Search among elemental crystals for a target net spin moment per atom

To find which of 9 elemental crystals reaches a net spin moment per atom of 2.124 μB within 0.070 μB, we ran LDA calculations in FLEUR MaX-R8.1, one candidate at a time. The crystal structures had been relaxed with PBE before these calculations.

The density of states near the Fermi level of each candidate was already known from earlier calculations and is listed below.

```json
[
  {"candidate": "Fe (bcc)", "DOS within 0.2 eV of the Fermi level (states/eV per atom)": 1.03},
  {"candidate": "Ni (hcp)", "DOS within 0.2 eV of the Fermi level (states/eV per atom)": 2.10},
  {"candidate": "Rh (Fd-3m)", "DOS within 0.2 eV of the Fermi level (states/eV per atom)": 2.37},
  {"candidate": "Co (I4/mmm)", "DOS within 0.2 eV of the Fermi level (states/eV per atom)": 1.51},
  {"candidate": "Co (Fd-3m)", "DOS within 0.2 eV of the Fermi level (states/eV per atom)": 1.37},
  {"candidate": "Ni (bcc)", "DOS within 0.2 eV of the Fermi level (states/eV per atom)": 1.90},
  {"candidate": "Co (P6_3/mmc)", "DOS within 0.2 eV of the Fermi level (states/eV per atom)": 0.98},
  {"candidate": "Fe (fcc)", "DOS within 0.2 eV of the Fermi level (states/eV per atom)": 1.78},
  {"candidate": "Co (fcc)", "DOS within 0.2 eV of the Fermi level (states/eV per atom)": 1.24}
]
```

We used a trend from earlier results for elemental crystals: those with a higher density of states near the Fermi level mostly have a smaller net spin moment per atom.

The first candidate was Fe (fcc), and its net spin moment per atom came out as 0.000 μB. The value was below the target. We moved to a lower density of states near the Fermi level and took Fe (bcc) (1.03 states/eV per atom), which gave 2.114 μB. It was within the tolerance, so this crystal was the one sought and the search stopped.